Which thickness of a film with (110) faces gives CdTe (zinc blende) a minimum direct gap of 1.41 eV, within 0.04 eV? Each run is a PBE calculation in GPAW. Only the settings 4.7, 7, 9.3 and 11.7 Å are open for runs.

Run 1 at 4.7 Å yields 2.15 eV. With the first run at one end of the range and its value too high, there is only one direction left to search. 9.3 Å comes next and yields 1.44 eV. This is within the tolerance, so the search ends.